**The biaxial strain in the (0001) plane that gives Ti3NbC4 (R-3m) a chosen in-plane stress**

The target is an in-plane stress of 5.7 GPa for Ti3NbC4 (R-3m), within 1.0 GPa. The setting to vary is biaxial strain in the (0001) plane. Each run uses LDA in VASP. The settings at which a calculation may be performed are restricted to -2, -1, +1 and +2 %.

At -2 %, the first run yields -13.0 GPa.

So far the result was too low. It is known that more stretching needs more tensile stress. That pointed to +1 % as the next setting. The run gave 5.9 GPa.

This result is within the tolerance. In total the search used two runs.